To find the shear strain between [11-20] and [1-100] at which RbYO2 (R-3m) has a mean nearest-neighbour distance of 2.481 Å (within 0.001 Å), calculations were run with SevenNet-0 using SevenNet. Calculations exist at 0, +1.12, +2.25 and +3.38 %. Settings in between were not run.

A first run is made at 0 %. It gives 2.489 Å. The first run used a setting at one end of the available range, and its value came out too high. Only settings on one side of it remain, so the next run uses +1.12 %. It gives 2.481 Å. That lies close enough to the target of 2.481 Å, so no further runs are needed.